The question here is which biaxial strain in the (001) plane brings the density of Sn4PbS5 (I4/mmm) to 5.64 g/cm³ within 0.01 g/cm³, and we address it with r2SCAN in VASP. Runs were possible at -1.5, -0.75, 0, +0.75 and +1.5 % and at no other settings, which limits the question to these points.

At +1.5 %, the initial run gives 5.48 g/cm³.

The value so far was too low. Because stretching a crystal usually lowers its density, the next run used 0 %, which gave 5.63 g/cm³. This meets the target of 5.64 g/cm³ within the tolerance, and the search stops.